The ionisation energy of 12 films with (001) faces is computed candidate by candidate at the LDA level in SIESTA until a value of 5.265 eV within 0.100 eV is obtained. All calculations were carried out on structures previously relaxed with PBEsol. Earlier calculations provide the band gap of every candidate, and these values are collected below.

```
candidate     crystal structure    film  band gap (eV)
SrNiO2(001)                Cmcm   7.4 Å          0.147
MgTa2O6(001)           P4_2/mnm  18.4 Å          2.583
MgGeO3(001)                C2/m   6.2 Å          2.813
YNbO4(001)                 P2/c   5.3 Å          4.079
HfSO(001)                 P2_13  11.3 Å          1.970
MgSiO3(001)                C2/m  22.1 Å          2.720
PbTe(001)             rock salt   9.6 Å          0.780
HfPbO3(001)                Pnma   5.8 Å          3.530
KF(001)               rock salt  10.6 Å          5.837
PtP2(001)                  Pa-3   5.7 Å          0.484
AlPO4(001)                 P2_1   4.5 Å          5.750
ZnWO4(001)                 P2/c   9.9 Å          2.809
```

Candidates are selected on the basis that, for films with (001) faces, earlier results mostly link a larger band gap with a higher ionisation energy. The search begins with ZnWO4(001), for which an ionisation energy of 7.882 eV is calculated. The result lies above the target, and the next candidate is therefore SrNiO2(001), whose band gap is smaller at 0.147 eV. A value of 3.225 eV is obtained. From a straight line through the two most recent results, a band gap of about 1.313 eV is expected to meet the target. PbTe(001) (0.780 eV) comes closest among those left and gives 4.725 eV. The value falls short of the target, so a candidate with a larger band gap is chosen. For HfSO(001) (1.970 eV), 5.156 eV is obtained. The target is estimated at a band gap of about 2.271 eV by a straight line through the last two points, and MgTa2O6(001), with 2.583 eV, is the closest remaining choice. It gives 7.579 eV. The search was concluded without a match. Based on the results obtained and the selection rule applied, the sought crystal is expected to have a band gap between 1.970 eV and 2.583 eV, but no untried candidate falls within this interval. The closest result, 5.156 eV, was obtained for HfSO(001).